Which of the crystals of three elements has the wanted Young's modulus

The target is a Young's modulus of 181.0 GPa, within 7.0 GPa. The candidates are 8 crystals of three elements. They are calculated one after the other with PET-OMat-S in UPET. Below are the candidates with their mean nearest-neighbour distance, taken from earlier calculations.

| candidate | mean nearest-neighbour distance (Å) |
|---|---|
| Zn2AlCu3 (P4/mmm) | 2.56 |
| Ti2SiGe (P-6m2) | 2.60 |
| CoNiPd2 (P3m1) | 2.53 |
| InPd2Sb (P4/mmm) | 2.91 |
| CaLi2Ag3 (P-3m1) | 2.77 |
| GaIn5N6 (P-6m2) | 2.16 |
| VMoGe4 (P2_1/m) | 2.59 |
| ZrVO4 (Pc) | 1.94 |

The choice is guided by earlier results. For crystals of three elements, a larger mean nearest-neighbour distance mostly means a lower Young's modulus. First comes InPd2Sb. The calculated Young's modulus is 38.8 GPa. Below target. We move to a smaller mean nearest-neighbour distance and calculate GaIn5N6, at 2.16 Å. This gives 143.8 GPa. Too low. Next comes ZrVO4, whose mean nearest-neighbour distance is smaller at 1.94 Å. Its result is 218.7 GPa. The range from 1.94 Å to 2.16 Å is where the wanted mean nearest-neighbour distance should lie. That range follows from the results so far and the rule that guided the search. It contains no untried candidate. The closest result was 143.8 GPa, for GaIn5N6. The search ends here without a match.